We searched for the biaxial strain in the (0001) plane at which the mean nearest-neighbour distance of PtBiSb (R3) equals 2.710 Å to within 0.001 Å. All runs used r2SCAN as implemented in VASP. Only the settings -1.5, -1, -0.5 and 0 % can be computed.

At 0 %, the first calculation gave 2.725 Å. So far the result is too high. It is known that stretching a crystal usually moves its atoms apart. The search therefore moves to -0.5 %. There the value is 2.718 Å. A straight line through the last two runs reaches the target at about -1.07 %. The nearest available setting is -1 %, which gave 2.710 Å. This lies within the tolerance of the target value. No further runs are needed.

The following table summarizes every run in the sequence in which it was carried out.

```
strain (%)  mean nearest-neighbour distance (Å)
0                                         2.725
-0.5                                      2.718
-1                                        2.710
```